Our question: at what biaxial strain in the (100) plane does the density of Na6WSiO8 (P2) reach 4.27 g/cm³, within 0.01 g/cm³? We answer it with PBEsol calculations in the unnamed code. Keep in mind that we cannot pick any setting we like. Runs exist for -1, -0.5, 0, +0.5 and +1 % and nothing else.

First try: 0 %. This gives 4.23 g/cm³. Physics tells us that stretching a crystal usually lowers its density. The value is too low, so we step to −1 %. The result is 4.30 g/cm³. A linear estimate gives about −0.57 %. We pick −0.5 %, the closest available setting. The run gives 4.26 g/cm³. This is close enough to the target of 4.27 g/cm³. We stop here.